The question is this. At which strain along [100] under uniaxial stress does the volume per atom of TiTaPb2O6 (P4/mmm) reach 12.769 Å³, within 0.006 Å³? We answer it with calculations using PBEsol in VASP 6.6.1. Only a fixed set of settings can be run: -1, -0.5, 0, +0.5 and +1 %.

The first run, at 0 %, gives 12.709 Å³. Here the result is too low. Since stretching a crystal usually gives it more volume, we can tell where to look rather than guess. The next run uses +0.5 %, and it yields 12.741 Å³. From the last two points, a straight line predicts the target at roughly +0.94 %. At +1 %, the nearest available setting, we get 12.773 Å³. We are now within the tolerance, and the search is complete.

The table below lists every run described above, in the order in which it was made.

```
strain (%)  volume per atom (Å³)
0                         12.709
0.5                       12.741
1                         12.773
```